Density of CuAu (P4/mmm) as a function of biaxial strain in the (001) plane

At what biaxial strain in the (001) plane does the density of CuAu (P4/mmm) come to 15.385 g/cm³, within 0.008 g/cm³? To answer this, we carried out EAM calculations with LAMMPS. Only the settings -1, -0.5, 0, +0.5 and +1 % are accessible in these calculations.

We started at 0 %, which gives 15.330 g/cm³. At this point the value is too low. It is known that stretching a crystal usually lowers its density. Following this, we chose -1 %, which gives 15.411 g/cm³. A straight line through the last two runs reaches the target at about -0.68 %. The nearest available setting is -0.5 %, which gives 15.369 g/cm³. None of the settings reaches the target of 15.385 g/cm³ within the tolerance. It lies between the results for the neighbours -1 % and -0.5 %. Of these, -0.5 % is closer, giving 15.369 g/cm³, and a straight line between the two results reaches the target at about -0.69 %.

Each run mentioned in the text appears in the table below, arranged in the order of calculation.

\begin{tabular}{lr}
\hline
strain (\%) & density (g/cm³) \\
\hline
0 & 15.330 \\
-1 & 15.411 \\
-0.5 & 15.369 \\
\hline
\end{tabular}